The aim is to find, among 11 crystals of the CsCl type, one with a maximum atomic spin moment of 1.577 μB, to within 0.200 μB. The maximum atomic spin moment is calculated with PBEsol in VASP 6.6.1, one candidate at a time. Earlier calculations give the following volume per atom for each candidate.

| candidate | volume per atom (Å³) |
|---|---|
| HfV | 17.326 |
| LiGd | 25.030 |
| CoNi | 10.519 |
| GdIn | 26.247 |
| GdAg | 23.544 |
| CoPt | 13.062 |
| ZnFe | 11.899 |
| CoPd | 12.844 |
| MnHg | 17.222 |
| CrNi | 11.422 |
| CoAg | 13.605 |

Among crystals of the CsCl type, a larger volume per atom has mostly gone with a larger maximum atomic spin moment in earlier results. The choice follows this. Candidate one is ZnFe: 2.013 μB. The last result is too high, so a crystal with a smaller volume per atom comes next: CoNi, at 10.519 Å³. It gives 1.651 μB. That matches the target of 1.577 μB within the tolerance, so this is the crystal looked for, found after two runs.